We now ask at which biaxial strain in the (0001) plane the band gap of Ba2TeS (R-3m) reaches 2.357 eV, to within 0.010 eV, and we answer this with calculations using HSE06@PBE in GPAW 26.7.0. The starting point for these calculations was a set of structures already relaxed with r2SCAN. The calculations, however, can be carried out only at -1.5, -0.75, 0, +0.75 and +1.5 %, so any answer has to come from among these settings.

Starting at -1.5 %, we obtain 2.195 eV.

The first run was made at one end of the range of settings, and its value came out too low. Only settings on one side of it are left to try, so we turn next to 0 %, which gives 2.304 eV.

A straight line through the last two runs reaches the target at about +0.73 %. The nearest available setting is +0.75 %, which gives 2.353 eV.

The result therefore lies close enough to the target of 2.357 eV, and we stop after three runs.

The following table brings together the runs from the preceding discussion, arranged in the order in which they were done.

| strain (%) | band gap (eV) |
|---|---|
| -1.5 | 2.195 |
| 0 | 2.304 |
| 0.75 | 2.353 |